Runs at different values of the pressure were performed with PBEsol in VASP 6.6.1 in order to bring the density of AlBN2 (R3m) to 3.37 g/cm³, within 0.01 g/cm³. Runs can be carried out at 0, 2.5, 5 and 10 GPa and at no other settings.

Starting at 0 GPa, the calculation yields 3.33 g/cm³.

The last value was found to be too low. This points to the side of 2.5 GPa, because pressure raises the density, and a value of 3.37 g/cm³ was obtained with that setting.

This result meets the target within the tolerance. The search was accordingly concluded, two runs having been made in all.